### Locating the biaxial strain in the (0001) plane that gives AlGaIn2Sb4 (P3m1) a chosen strain normal to the plane

For AlGaIn2Sb4 (P3m1), the question is which biaxial strain in the (0001) plane gives a strain normal to the plane of 0.6 %, to within 0.1 %. It is answered with PBEsol calculations in CP2K 2026.2. No settings other than -2.4, -1.2, +1.2 and +2.4 % are available for calculation.

A first run at +2.4 % yields -1.1 %.

+1.2 % is chosen next because the value is too low and a crystal that is stretched in a plane usually gets thinner across it. It gives -0.6 %.

A straight line through the last two runs reaches the target at about -1.7 %. The nearest available setting is -1.2 %, which gives 0.6 %.

The run at -1.2 % gives 0.6 %, which meets the target of 0.6 %.